## A target mean nearest-neighbour distance sought within crystals that contain bromine

The question addressed here is which of 11 crystals that contain bromine reaches a mean nearest-neighbour distance of 2.11 Å, with a tolerance of 0.05 Å. It is answered by calculating the mean nearest-neighbour distance with PET-MAD-S 1.6 in UPET, candidate by candidate. Each candidate is listed below with its previously known mean atomic mass.

| candidate | mean atomic mass (u) |
|---|---|
| In4Br7 (R-3m) | 92.60 |
| NaAlBrN (R3m) | 35.97 |
| Na2CuBr2Cl (P3m1) | 50.80 |
| CsTiTlBr6 (P3m1) | 96.06 |
| CsPbBr3 (Amm2) | 115.96 |
| Tl2BrF (P4/mmm) | 126.92 |
| ZnCd2Br4F2 (P4/mmm) | 71.98 |
| CsPbIBr2 (P4/mmm) | 125.36 |
| LiBiBr6 (R-3) | 86.92 |
| Cs2Rb2BrCl3 (P4mm) | 77.88 |
| CsBrF6 (R-3) | 40.85 |

Earlier results for crystals that contain bromine show that those with a higher mean atomic mass mostly have a larger mean nearest-neighbour distance. This trend guides the choice of the next candidate.

The search begins with ZnCd2Br4F2, for which the calculated mean nearest-neighbour distance is 2.34 Å.

That is too high, so the next candidate has a lower mean atomic mass: Na2CuBr2Cl, at 50.80 u. It gives 2.76 Å.

Contrary to expectation, Na2CuBr2Cl gives a value further from the target. The mean atomic mass is evidently not the only factor, and the search proceeds. With the value too high, NaAlBrN is chosen next for its lower mean atomic mass of 35.97 u. The calculation returns 2.11 Å.

The result is within the tolerance, and the search ends with this crystal.